We search 14 crystals of space group Pmn2_1 for a density of 8.249 g/cm³, within 0.200 g/cm³, calculating one candidate at a time with PET-OMat-S in UPET 0.3.1.

The mean atomic mass is known for all candidates. The table collects it.

```
candidate   mean atomic mass (u)
CoNiGe2                    65.72
NbPd2MoSi2                 76.31
ZrPtGe2                   107.89
RuSbAs                     99.25
FeCoB2                     34.10
InNi2Bi                   110.30
AlInAs2                    72.91
NiPdGe                     79.25
Li3PS4                     22.50
FeBiI                     130.58
CoNiSi                     48.57
Pb2SeS                    131.36
HfTaSiGe                  115.04
InCoCuSb                   89.76
```

Earlier results for crystals of space group Pmn2_1 show that those with a higher mean atomic mass mostly have a higher density. We use this to guide the choice. The first candidate is Li3PS4. It gives 1.872 g/cm³. We need a higher value, so we choose HfTaSiGe, with a higher mean atomic mass of 115.04 u. Its result is 10.814 g/cm³. A straight line through the last two results puts the target at a mean atomic mass of about 88.50 u. Of the candidates left, InCoCuSb comes nearest (89.76 u), and it gives 8.234 g/cm³. That value matches the target, 8.249 g/cm³, and the search ends after three runs.